Using the unnamed code with HSE06, we change the strain along [110] under uniaxial stress for InAs (zinc blende) until its mean nearest-neighbour distance lies within 0.001 Å of 2.627 Å. You can run the calculation at -2.25, -1.5, -0.75 and 0 %, but at no other setting.

At 0 %, the first result is 2.645 Å. The value so far is too high. Since stretching a crystal usually moves its atoms apart, the next setting is -0.75 %, which gives 2.639 Å.

A straight line through the last two results points to roughly -2.25 %. We take -2.25 %, the nearest setting available, and get 2.627 Å. That meets the target 2.627 Å within the tolerance. Search complete after three runs.

All runs described above appear below in the order in which they were carried out.

```
strain (%)  mean nearest-neighbour distance (Å)
0                                         2.645
-0.75                                     2.639
-2.25                                     2.627
```